**Locating the biaxial strain in the (001) plane at which PtS (P4_2/mmc) attains a required strain normal to the plane**

The aim here is to find the biaxial strain in the (001) plane for which PtS (P4_2/mmc) has a strain normal to the plane of 0.8 %, to within 0.2 %. Calculations were carried out with SIESTA at the optB88-vdW level. Runs are available at -2, -1, +1 and +2 % and at no other settings.

The initial setting of +2 % results in −1.5 %.

Because a crystal that is stretched in a plane usually gets thinner across it, a result that is too low points towards −1 %. The calculation at that setting gives 0.8 %.

This meets the target within the tolerance, and the search is therefore complete.